The biaxial strain in the (001) plane is sought at which Al2Cu (antifluorite) has a Fermi velocity of 11.05 ×10⁵ m/s within 0.02 ×10⁵ m/s. Each run is an LDA calculation in SIESTA 5.4.2. The accessible settings are limited to -3, -2, -1 and 0 %.

The first run, at 0 %, gives 11.48 ×10⁵ m/s. With the first run at an extreme setting giving too high a value, the search can continue on one side only. It continues with -2 %, which gives 11.22 ×10⁵ m/s. A linear estimate from the last two runs puts the target near -3.3 %. The closest setting available is -3 %, which gives 11.04 ×10⁵ m/s. This meets the target within the tolerance, and no further runs are needed.